# Tuning the uniaxial stress of BN (wurtzite) by strain along [0001] under uniaxial stress

The uniaxial stress of BN (wurtzite) should come to −36.9 GPa, within 3.0 GPa. The strain along [0001] under uniaxial stress that achieves this is sought with LDA in the unnamed code. The available settings are -3, -1.5, +1.5 and +3 %, and nothing in between can be run.

Starting at +1.5 % yields 15.5 GPa. Because more stretching needs more tensile stress, a value that is too high calls for a move toward −1.5 %. There the result is −17.1 GPa. Drawing a straight line through the last two results puts the target at about −3.3 %. The run at −3 %, the nearest setting, gives −35.6 GPa. That meets the target: −3 %, with −35.6 GPa, after three runs.

For reference, the runs in the order they were carried out:

| strain (%) | uniaxial stress (GPa) |
|---|---|
| 1.5 | 15.5 |
| −1.5 | −17.1 |
| −3 | −35.6 |